A sequence of runs with r2SCAN in VASP is carried out to identify the share of Cu replaced by Ag at which the density of CuSbS2 (Pnma) equals 5.022 g/cm³ within 0.008 g/cm³. The settings considered here are restricted to 0, 25, 50, 75 and 100 %.

Starting at 50 %, the calculation gives 5.043 g/cm³. As the value lies above the target and one run alone does not indicate the trend, 0 % is tried next, giving 4.950 g/cm³.

As 0 % and 50 % give values on either side of the target, the setting 25 % between them is examined, yielding 5.005 g/cm³. The search therefore ends without a suitable setting. Although 5.022 g/cm³ is bracketed by the results for 25 % and 50 %, neither is close enough. 25 % comes nearest, giving 5.005 g/cm³. By linear interpolation, the target would be reached at about 36 %.